Out of 11 crystals that contain silicon, the search looks for one with a band gap of 3.3 eV ± 0.1 eV. Each candidate is calculated in turn with r2SCAN+rVV10 in the unnamed code.

For reference, the mean nearest-neighbour distances of the candidates, taken from earlier calculations, are as follows.

```
candidate          mean nearest-neighbour distance (Å)
Mg2SiGeAs4 (I-4)                                2.4263
HfSiO4 (I4_1/amd)                               1.7028
TiPtSi (Pnma)                                   2.4638
PrNi2Si2 (I4/mmm)                               2.4711
HfSiGe (F222)                                   2.6615
TiZn4SiO8 (F-43m)                               1.8342
SiPbC2 (P3m1)                                   1.9705
ZrHfSi2C4 (Cm)                                  1.9575
HfSiSn2O8 (Cmmm)                                1.9099
Ta8Nb2Si5 (C2/m)                                2.5356
HfPdSi (Pnma)                                   2.5559
```

For crystals that contain silicon, earlier results indicate that mean nearest-neighbour distance and band gap mostly move in opposite directions. Candidates with a larger mean nearest-neighbour distance are therefore expected to have a smaller band gap. Calculated first, Ta8Nb2Si5 has a band gap of 0.0 eV. This result is too low. A crystal with a smaller mean nearest-neighbour distance is therefore next. This is ZrHfSi2C4, with a mean nearest-neighbour distance of 1.9575 Å. It gives 0.8 eV. Too low, so the search moves to a smaller mean nearest-neighbour distance. HfSiO4, with 1.7028 Å, gives 6.0 eV. On a straight line through the last two points, the target corresponds to a mean nearest-neighbour distance of approximately 1.8350 Å. The nearest remaining crystal, TiZn4SiO8 (1.8342 Å), gives 3.3 eV. This value lies within the tolerance, which identifies the crystal sought. The search stops after four runs.